This memo records a search for the share of Ti replaced by Zr at which TiNiGe (half-Heusler) has a longitudinal speed of sound of 6.596 km/s, within 0.020 km/s, using PBE0 in the unnamed code. The accessible settings are limited to 0, 25, 50, 75 and 100 %.

The search starts at 75 %, which gives 6.200 km/s. The value is too low, and the direction of change is not yet known. A second run at 50 % gives 6.311 km/s. Correct direction, insufficient step. Next: 25 %. Result: 6.442 km/s. The result moved toward the target but did not reach it, so the search continues to 0 %, which gives 6.595 km/s. This satisfies the tolerance, so no further runs are needed. Total: four runs.